For GeSn5N8 (F-43m), we search for the strain along [001] under uniaxial stress that gives a band gap of 0.44 eV within 0.01 eV, using PBEsol in VASP. For this question, the data set offers runs at -3, -1.5, 0, +1.5 and +3 % and nowhere else.

We start at -1.5 % and obtain 0.41 eV.

The value lies below the target. A single run cannot tell the direction, so we try -3 % next and obtain 0.44 eV. That matches the target of 0.44 eV within the tolerance, and the search ends after two runs.